The question considered is which pressure brings the mean nearest-neighbour distance of CoRuSi2 (P4/mmm) to 2.439 Å, with a tolerance of 0.002 Å. It is answered by MACE-MPA-0 calculations in MACE 0.3.16. Results exist for the settings 0, 3, 6, 9 and 12 GPa only. Intermediate settings were not computed.

The search begins at 0 GPa, where the result is 2.448 Å.

As pressure usually brings the atoms closer together, and the value obtained so far was too high, the search continued with 3 GPa. The result was 2.439 Å. The search therefore ends, having required two runs in total.